Selection of crystals that contain selenium by minimum direct gap

Calculations with PBE+D3(BJ) in SIESTA are used to search 15 crystals that contain selenium for a minimum direct gap of 0.72 eV, within 0.10 eV. One candidate is calculated at a time. The calculations were performed on structures that had been relaxed beforehand with PBE.

For all candidates, the mean atomic mass is available in advance, as given in the following table.

```
candidate           mean atomic mass (u)
CuSbSe2 (Pnma)                        86
Cd7Te2Se2S3 (Imm2)                    93
Mg5Se2S3 (R3m)                        38
Cd5Se2S3 (R3m)                        82
MgZn6Se7 (R3m)                        69
Mg3Cd3SeS5 (P3m1)                     54
MgHgTeSe (R3m)                       108
ZnCdSeS (P3m1)                        72
MgH2SeO5 (C2/c)                       21
Zn2SeS (P3m1)                         60
Zn5SeS4 (R3m)                         53
Sb4Te5Se (Cm)                        120
CsBSe3 (P2_1/c)                       76
Zn2Cd5HgSe8 (P3m1)                    95
Cu2HgSiSe4 (I-4)                      84
```

Among crystals that contain selenium, a higher mean atomic mass has in earlier results mostly gone with a smaller minimum direct gap. The choice of candidates is guided accordingly.

The first candidate is Zn2Cd5HgSe8, whose minimum direct gap comes out as 0.31 eV.

To raise the result, the next crystal has a lower mean atomic mass: Cu2HgSiSe4, at 84 u. Its calculation gives 0.16 eV.

The value for Cu2HgSiSe4 departs from the target in the direction opposite to that expected. Factors other than the mean atomic mass are therefore involved. The search is continued. Since the result falls short of the target, the next candidate should have a lower mean atomic mass. This is MgZn6Se7 (69 u), which gives 1.42 eV.

Drawing a straight line through the two most recent results gives a mean atomic mass of roughly 77 u. Among those left, CsBSe3 (76 u) is nearest and yields 1.75 eV.

The calculation for CsBSe3 runs against the rule of thumb, moving the result away from the target. Other influences besides the mean atomic mass must be present. The search continues. Since the result exceeds the target, the next candidate should have a higher mean atomic mass. This is Cd5Se2S3 (82 u), which gives 0.76 eV.

This is the crystal that was sought, and the search ends.